### Tuning the density of LiLuRhSb (F-43m) by share of Li replaced by Na

The aim was to find the share of Li replaced by Na at which LiLuRhSb (F-43m) attained a density of 9.531 g/cm³ within 0.020 g/cm³. Calculations were performed with r2SCAN in the unnamed plane-wave code. Only the settings 0, 33.3, 66.7 and 100 % were available for the calculations.

The search began at 66.7 %, which gave 9.400 g/cm³. As the value lay below the target and its dependence on the setting was not yet known, a second point at 100 % was calculated. It gave 9.273 g/cm³.

Drawing a straight line through the last two points gave an estimate of about 32 %. The nearest available setting was 33.3 %, which gave 9.541 g/cm³. The target of 9.531 g/cm³ was thus met within the tolerance, and no further runs were made.